At which pressure does the lattice parameter c of ZrSnPb2O6 (P4/mmm) reach 7.9022 Å, within 0.0100 Å? LDA calculations in VASP 6.6.1 are used to find out. Runs are available only at 0, 4, 8 and 16 GPa.

A first calculation at 0 GPa yields 8.1018 Å. The last result is too high. Given that pressure usually shortens the lattice parameters, the search continues with 8 GPa. The result there is 7.9972 Å. A linear estimate from the last two runs puts the target near 15.3 GPa. The closest setting available is 16 GPa, and it yields 7.9091 Å. The result matches the target of 7.9022 Å within the tolerance, so the search stops after three runs.